We looked for a crystal among 9 crystals that contain lithium whose maximum zone-centre phonon frequency without LO shift is 2621.44 cm⁻¹, with a tolerance of 30.00 cm⁻¹. Each candidate was calculated in turn with PET-MAD-S 1.6 in UPET. For every candidate the mean atomic mass is already known, and we list it here.

| candidate | structure | mean atomic mass (u) |
|---|---|---|
| Li2TiWO6 | P4/m | 34 |
| LiAgCl2 | P4/mmm | 46 |
| KLiPdBr4 | Pmmm | 67 |
| SrLi2Ta2S7 | I4/mmm | 57 |
| Li3AuF4 | I4/mmm | 37 |
| Li4InCuSn2 | R-3m | 55 |
| LiAgB2H8 | P3m1 | 12 |
| Li2CuTeS3I | Cm | 54 |
| Li3AuB4C4 | P2/m | 26 |

Earlier results for crystals that contain lithium show that those with a higher mean atomic mass mostly have a lower maximum zone-centre phonon frequency without LO shift. We used this to guide which candidate to try. First we calculated Li2CuTeS3I: 388.79 cm⁻¹. Since this is too low, the next candidate should have a lower mean atomic mass. We chose LiAgB2H8 (12 u) and got 2602.20 cm⁻¹. That is close enough, so this is the one.